At which pressure does the lattice parameter c of CoPtO2 (R-3m) reach 17.7528 Å, within 0.0030 Å? We answer this with PBEsol calculations in SIESTA. We can run calculations at 0, 1.5, 3 and 4.5 GPa, and at no other settings.

At 0 GPa, the starting point, the result is 17.7720 Å.

So far the value is too high. Since pressure usually shortens the lattice parameters, the next run moves to the side that this points to, with 1.5 GPa, and gives 17.7523 Å.

That is within the tolerance, so the search stops here.

Between the runs, an interpolation suggests that 17.7528 Å is reached exactly at about 1.46 GPa.